### Choosing among crystals of space group P3m1 that contain selenium by band gap

Exercise: which of 11 crystals of space group P3m1 that contain selenium has a band gap of 0.829 eV, within 0.050 eV? The band gap is calculated with AM05 in SIESTA 5.4.2, one candidate at a time.

For every candidate we already know the mean atomic mass. The table gives it.

```
candidate    mean atomic mass (u)
ZnHgPbSe3                     118
ZnCd2SeS2                      72
AgSbSe2                        97
CuSbSe2                        86
AuSbSe2                       119
InSbSe2                        99
ZnCdPbSe3                     104
ZnCdSe2                        84
MgCd3Te2Se2                    97
Hg4Se3S                       134
Zn4SeS3                        55
```

Earlier results for crystals of space group P3m1 that contain selenium show that those with a higher mean atomic mass mostly have a smaller band gap. We use this to choose the next candidate.

The search begins with ZnCd2SeS2, which gives 1.269 eV. Too high. We move to a higher mean atomic mass and choose CuSbSe2 (86 u). This gives 0.000 eV. By a linear estimate, the target needs a mean atomic mass of about 77 u. The nearest crystal left is ZnCdSe2, with 84 u. Its value is 0.857 eV. This crystal meets the target of 0.829 eV. We stop after three runs.